We search 11 crystals that contain rhodium for a density of 15.8 g/cm³, within 0.3 g/cm³. Each candidate is calculated in turn with PET-MAD-S 1.6 in UPET. The table below gives the known mean atomic mass for each candidate.

| candidate | structure | mean atomic mass (u) |
|---|---|---|
| RhPb | P6/mmm | 155.06 |
| Ti2Al2RhIrRu2 | I4mm | 80.87 |
| Rh2Ir | CdI2 type | 132.68 |
| HfRh3 | Cu3Au type | 121.81 |
| PdRh | R-3m | 104.66 |
| MgRh | CsCl type | 63.61 |
| RhRu2 | C2/c | 101.68 |
| NiRhAs | P4/nmm | 78.84 |
| RhSb3 | Im-3 | 117.05 |
| RhSn | P2_13 | 110.81 |
| PtRh3 | Cu3Au type | 125.95 |

In earlier results for crystals that contain rhodium, mean atomic mass and density mostly rise together. We pick candidates with this in mind.

The search begins with PdRh. The calculated density is 12.1 g/cm³. This is too low. A crystal with a higher mean atomic mass is next: Rh2Ir, with 132.68 u. It gives 15.8 g/cm³. Rh2Ir satisfies the target with 15.8 g/cm³. The search ends after two runs.